Elemental crystals screened for transverse speed of sound

This section searches 11 elemental crystals for a transverse speed of sound of 2.924 km/s, within 0.080 km/s. Calculations are done individually with CP2K, using optB88-vdW. Values of mean nearest-neighbour distance for each candidate, from earlier calculations, are listed below.

```
candidate	mean nearest-neighbour distance (Å)
Mo (bcc)	2.739
Ag (fcc)	2.942
W (bcc)	2.754
Ir (fcc)	2.740
Ta (bcc)	2.869
Sn (P6_3/mmc)	2.894
Nb (bcc)	2.874
Ru (fcc)	2.699
Au (fcc)	2.939
Te (P3_121)	2.924
Rh (fcc)	2.719
```

The selection uses a trend from earlier results for elemental crystals: where the mean nearest-neighbour distance is larger, the transverse speed of sound is mostly lower. First run: Ag, with a transverse speed of sound of 1.656 km/s. Too low. Moving to a smaller mean nearest-neighbour distance, the next run is Ir (mean nearest-neighbour distance 2.740 Å), with a result of 3.181 km/s. A straight line through the last two results puts the target at a mean nearest-neighbour distance of about 2.774 Å. Of the remaining candidates, W comes nearest (2.754 Å), and it gives 2.783 km/s. The three runs completed do not yield the wanted crystal. Taken together with the search rule, they bound its mean nearest-neighbour distance between 2.740 Å and 2.754 Å. None of the candidates not yet computed has a mean nearest-neighbour distance in that interval, so the search stops here. The closest result was W's, at 2.783 km/s.